Lithium-doped crystals screened by maximum gap near the Fermi level

The question is which of 10 lithium-doped crystals reaches a maximum gap near the Fermi level of 3.57 eV to within 0.08 eV. Candidates are calculated one after another with PBE in the unnamed plane-wave code.

The candidates and their change in volume per atom, as obtained in earlier calculations, are set out below.

| candidate | crystal structure | defect | change in volume (%) |
|---|---|---|---|
| CdHgS2 | R3m | Li-doped, cell of 28 atoms | −2.067 |
| CdS | I-4m2 | Li-doped, +2% biaxial strain in the (001) plane, cell of 32 atoms | −1.267 |
| ZnHg2Te3 | C2 | Li-doped, cell of 24 atoms | −3.970 |
| Zn2Al3InO8 | Cm | Li-doped, cell of 28 atoms | −1.065 |
| NaCuO2 | C2/m | Li-doped, cell of 48 atoms | −1.603 |
| Mg3SbAs | Pmm2 | Li-doped, cell of 30 atoms | −1.177 |
| MgZnCdO3 | P3m1 | Li-doped, cell of 24 atoms | −1.034 |
| NaZnP | P4/nmm | Li-doped, +3% biaxial strain in the (001) plane, cell of 24 atoms | −0.089 |
| Na2O | antifluorite | Li-doped, cell of 48 atoms | −1.211 |
| MgTiO3 | R-3 | Li-doped, cell of 40 atoms | 0.177 |

Among lithium-doped crystals, earlier calculations indicate that a larger change in volume per atom usually goes with a larger maximum gap near the Fermi level, and the search is guided accordingly.

1. The search starts with Li-doped Zn2Al3InO8, which gives 2.52 eV.
2. Too low. Moving to a larger change in volume per atom, the search takes Li-doped MgTiO3, whose change in volume per atom is 0.177 %, and obtains 3.53 eV.

That identifies the crystal in question, and the search stops here.